**HfN (rock salt): share of Hf replaced by Sc required for a given volume per atom**

The aim was to find the share of Hf replaced by Sc at which the volume per atom of HfN (rock salt) reached 11.405 Å³, within 0.010 Å³. This was determined by calculations with PBEsol in the unnamed code. The available settings were limited to 0, 25, 50, 75 and 100 %, and no runs were made at other values.

The search began at 75 %, where the calculation gave 11.143 Å³. With the result too low and no direction yet known, the next run was placed at 100 %. It gave 11.134 Å³.

That step had been in the wrong direction, and the search turned to 25 %, where the result was 11.300 Å³. The last step had gone the right way but not far enough, so the next run was made further on, at 0 %. It gave 11.405 Å³. This was within the tolerance, and the search ended.